Among 11 crystals that contain lead, one with a formation energy of 0.5413 eV/atom, within 0.1000 eV/atom, is wanted. The calculations are done with r2SCAN+rVV10 in the unnamed code, candidate by candidate. The following table shows the known mean atomic mass of each candidate.

\begin{tabular}{lr}
\hline
candidate & mean atomic mass (u) \\
\hline
SiPbTeC (R3m) & 93.72 \\
CdCuPb2O4 (I4mm) & 81.79 \\
CdPbO3 (R-3) & 73.52 \\
ScPbPCl2 (P-6m2) & 70.81 \\
ZnPbS2 (P3m1) & 84.17 \\
SrNb2PbO6 (Fm-3m) & 57.66 \\
SiSnPbC (R3m) & 91.50 \\
BaGe2PbO6 (P4/mmm) & 58.58 \\
RbPb2AsBr2 (P-6m2) & 122.43 \\
TiZn2PbO6 (R3) & 48.18 \\
La2HfPbO6 (R-3) & 75.95 \\
\hline
\end{tabular}

In earlier results for crystals that contain lead, the mean atomic mass and the formation energy mostly rise together, so a higher mean atomic mass points to a higher formation energy. This guides the choice.

A first calculation for CdPbO3 gives -1.1811 eV/atom. Since the result is below the target, we look for a higher mean atomic mass. SiSnPbC, at 91.50 u, gives 0.1787 eV/atom. Drawing a straight line through the previous two points, the target should be near a mean atomic mass of 96.29 u. The nearest remaining candidate is SiPbTeC, at 93.72 u, which gives 0.5768 eV/atom. With a result this close to 0.5413 eV/atom, this crystal is the answer, found after three runs.